## Finding a density match among crystals of space group I4/mmm

Search across 9 crystals of space group I4/mmm. Target density: 8.670 g/cm³ ± 0.300 g/cm³. Each candidate is run with MACE-MPA-0 in MACE. Known mean atomic mass for each candidate:

| candidate | mean atomic mass (u) |
|---|---|
| Hg4Pd5 | 148 |
| Al3Au | 69 |
| K5NaAu2O2 | 64 |
| HfCo2Si2 | 71 |
| HfNb2CN2 | 67 |
| Si2Sn | 58 |
| ZrW2N3 | 83 |
| Na2PtH4 | 35 |
| Sr3Al2O6 | 38 |

Earlier results on crystals of space group I4/mmm show a trend: where mean atomic mass is higher, density is mostly higher. Candidates are chosen with this in mind. Run 1, ZrW2N3: 12.361 g/cm³. The result is above target, so Si2Sn, with a lower mean atomic mass of 58 u, is next. It gives 4.883 g/cm³. Linear estimate: mean atomic mass near 71 u. HfCo2Si2, at 71 u, is nearest among those left and gives 8.677 g/cm³. This crystal meets the target within tolerance. The search stops here.